At which pressure does the lattice parameter c of TaInSe4 (P-6m2) come to 12.788 Å, within 0.030 Å? The question is addressed by calculations with r2SCAN+D3(BJ), carried out in VASP 6.6.1. Because the runs were restricted to 0, 0.5, 1 and 2 GPa, intermediate settings are not considered here.

For the first run, at 0 GPa, the value obtained is 13.078 Å.
As the result is too high and pressure usually shortens the lattice parameters, the search moves to 1 GPa. That run gives 12.789 Å.
The result is close enough to the target value of 12.788 Å, so the search ends after two runs.